**Finding the strain along [001] under uniaxial stress that gives BaTiO3 (P4mm) a target mean nearest-neighbour distance**

At which strain along [001] under uniaxial stress does the mean nearest-neighbour distance of BaTiO3 (P4mm) reach 2.101 Å, within 0.001 Å? This is answered here by calculations with SevenNet-0 in SevenNet 0.13.0. For reference, the available settings are -3, -2, -1 and 0 %, and no others.

A first run is made at 0 %. The result is 2.092 Å. Since the first run already used the outermost setting and fell short, only one side of the range is left to try. With −2 %, the value comes out at 2.098 Å. From the last two runs, a linear estimate gives roughly −3.0 %. The next run is at −3 %, the nearest available setting, with a result of 2.101 Å. The result meets the target within the tolerance, which ends the search after three runs.

Below, the runs described in this text are set out in the order they were done.

```
strain (%)  mean nearest-neighbour distance (Å)
0                                         2.092
−2                                        2.098
−3                                        2.101
```